# Ni3Ge (Cu3Au type): finding the biaxial strain in the (111) plane that gives the wanted volume per atom

For Ni3Ge (Cu3Au type), which biaxial strain in the (111) plane gives a volume per atom of 10.75 Å³? A result within 0.04 Å³ counts. We find out with r2SCAN in VASP. Keep the available settings in mind. They are -4.5, -3, -1.5 and 0 %, and nothing in between.

First run: at 0 %, we get 11.04 Å³.
With the value too high, we look to what we know: stretching a crystal usually gives it more volume. This points to -3 %, which gives 10.61 Å³.
A straight line through the last two runs reaches the target at about -2.0 %. The nearest available setting is -1.5 %. It gives 10.83 Å³.
So no setting hits the target. The target, 10.75 Å³, falls between the results for -3 % and -1.5 %, two neighbouring settings, but both miss by more than the tolerance. The best we have is -1.5 %, which gives 10.83 Å³. A straight line between the two results would reach the target near -2.0 %.